## Searching crystals that contain oxygen for a target electronic permittivity

The goal is to find, among 16 crystals that contain oxygen, one with an electronic permittivity of 4.78 ± 0.10. Each candidate is calculated with PBEsol in the unnamed plane-wave code.

Earlier calculations give the following values of band gap for the candidates.

| candidate | structure | band gap (eV) |
|---|---|---|
| BaTiAl2O6 | R32 | 1.613 |
| Cd2SiGeO6 | R3 | 2.046 |
| HfGeO4 | P6_3mc | 4.617 |
| Na3Y2ScO6 | C2/m | 4.340 |
| Sc2Ge2O7 | C2/m | 4.311 |
| SrCaO2 | P-3m1 | 3.007 |
| Ba2Al3GaO8 | P3 | 3.735 |
| CaTiO3 | P4mm | 2.229 |
| LuYAl2O6 | Imm2 | 4.490 |
| HfSnO4 | Pnc2 | 2.980 |
| ScGaO3 | R3c | 3.905 |
| LaNbO4 | C2/c | 3.625 |
| ThO2 | I4_1/amd | 3.015 |
| Mg3ZnGe2O8 | R-3m | 2.347 |
| Zr2Si3GeO12 | P2 | 4.270 |
| NbSbO4 | Pnna | 2.494 |

Earlier results for crystals that contain oxygen show that those with a larger band gap mostly have a lower electronic permittivity. This guides the choice of the next candidate.

1. Starting with SrCaO2, we obtain an electronic permittivity of 3.99.
2. Below the target, so the search turns to a smaller band gap. CaTiO3, at 2.229 eV, yields 5.43.
3. A straight line through the last two results puts the target at a band gap of about 2.580 eV. Of the remaining candidates, NbSbO4 comes nearest (2.494 eV) and gives 6.28.
4. For NbSbO4, the result moved the wrong way. The band gap is evidently not the only factor. Since the value is too high, we choose HfSnO4, whose band gap is larger at 2.980 eV. The result is 4.72.

This crystal matches the target of 4.78, and the search ends after four runs.